Which of 12 crystals of space group P3m1 has a lattice parameter a of 3.1999 Å, within 0.0400 Å? We calculate the lattice parameter a one candidate at a time with PET-OMAD-S+D3(BJ) in UPET 0.3.1. For each candidate we already know the mean atomic mass, as listed below.

```
candidate    mean atomic mass (u)
ScGaAs2                     66.13
MgBeHgS3                    55.01
AlGaInN3                    42.26
AlIn2P3                     58.26
Mo2TeS3                     69.28
Bi3Te2Se                   160.19
Zn2PCl                      49.30
GaIn3As4                    89.23
ScGaP2                      44.16
ScGaSb2                     89.55
WMoTe2S2                    99.85
Zn5PbTe3Se3                 96.15
```

Earlier results for crystals of space group P3m1 suggest a rule of thumb. If the mean atomic mass is higher, the lattice parameter a is mostly larger as well, and this steers the search.

The first candidate is GaIn3As4, and its lattice parameter a comes out as 4.1743 Å. Too high, so we pick AlGaInN3, with a lower mean atomic mass of 42.26 u, and get 3.2371 Å. The search therefore ends with this crystal as the one we are looking for.